**Adjusting share of Au replaced by Co to bring Au (fcc) to a target mean nearest-neighbour distance**

Aim of these runs: find the share of Au replaced by Co at which the mean nearest-neighbour distance of Au (fcc) comes to 2.6068 Å within 0.0100 Å. Method: EAM, program: LAMMPS 22 Jul 2025. Runs are possible at 0, 25, 50 and 75 % only, so I have to work with those points.

Starting point: 50 %, giving 2.6812 Å. The value is above the target, but one point is not enough to know which way to go. At 75 % I get 2.6129 Å. That is within the tolerance. At 75 % the value is 2.6129 Å, reached after two runs.